To establish the strain along [001] under uniaxial stress that gives SrCa3Hg2Sn2 (P-4m2) a volume per atom of 29.90 Å³ (tolerance 0.04 Å³), a series of PBE calculations was performed with the unnamed plane-wave code. Runs are available at -1.5, 0, +1.5 and +3 % and at no other settings.

The first run was performed at 0 % and gave 29.62 Å³.

The value obtained so far was too low. Since stretching a crystal usually gives it more volume, the next run used +1.5 %, which gave 29.90 Å³. With this value inside the tolerance, the search was concluded.